Which share of P replaced by Se brings the lattice parameter a of GaAlP2 (P3m1) to 3.847 Å within 0.001 Å? Runs with PBEsol in the unnamed plane-wave code answer this. The search is limited to 0, 2.78, 5.56 and 12.5 %. Runs at other settings are not possible.

Starting at 12.5 % yields 3.876 Å.

The first run used an end setting and gave a value that was too high. Only settings on one side remain. The next is 5.56 %, which gives 3.865 Å.

The change was in the right direction but too small. A run further on, at 2.78 %, gives 3.858 Å.

The value moved toward the target but stopped short. At 0 %, further on, it is 3.848 Å.

That matches 3.847 Å within the tolerance, and the search is done.

The following table gives every run in sequence.

| share replaced (%) | a (Å) |
|---|---|
| 12.5 | 3.876 |
| 5.56 | 3.865 |
| 2.78 | 3.858 |
| 0 | 3.848 |